The minimum direct gap of crystals that contain palladium and the choice of a crystal

Calculations with HSE06@PBE in GPAW 26.7.0, one candidate at a time, are to find which of 13 crystals that contain palladium has a minimum direct gap of 1.477 eV within 0.100 eV. The geometries come from an earlier relaxation with r2SCAN. Already known for each candidate is the mean atomic mass, listed as follows.

| candidate | structure | mean atomic mass (u) |
|---|---|---|
| Ca4PdO6 | R-3c | 33 |
| Rb2PdC2 | P-3m1 | 60 |
| Cs2PdPt2Se4 | Fmmm | 120 |
| K2PdH4 | I4/mmm | 27 |
| Rb2Pd3Se4 | Fddd | 90 |
| Cs2PdF6 | Fm-3m | 54 |
| K2PdCl4 | P4/mmm | 47 |
| Cs3PdF5 | P4/mbm | 67 |
| Na2PdC2 | P-3m1 | 35 |
| CsRbPdBr5Cl | Imm2 | 84 |
| Li2PdH4 | I4/mmm | 18 |
| Cs2PdI6 | I4/mmm | 126 |
| PdP2 | C2/c | 56 |

In crystals that contain palladium, as earlier results show, the minimum direct gap mostly falls as the mean atomic mass rises, being smaller where the mean atomic mass is higher, and the choice follows this.

The first candidate is Na2PdC2, with a minimum direct gap of 1.830 eV. Since the result is too high, K2PdCl4 is taken next, with its higher mean atomic mass of 47 u. It gives 3.100 eV. Contrary to the rule of thumb, K2PdCl4 lies further from the target, which shows that the mean atomic mass does not decide alone. The search continues. Since the result lies above the target, the next candidate should have a higher mean atomic mass. The choice is Rb2Pd3Se4 (90 u), giving 1.803 eV. Too high. Moving to a higher mean atomic mass, the next candidate is Cs2PdPt2Se4 (120 u), which gives 1.697 eV. Since the result lies above the target, the next candidate should have a higher mean atomic mass. The choice is Cs2PdI6 (126 u), giving 1.493 eV. With this value inside the tolerance, the search is complete after five runs.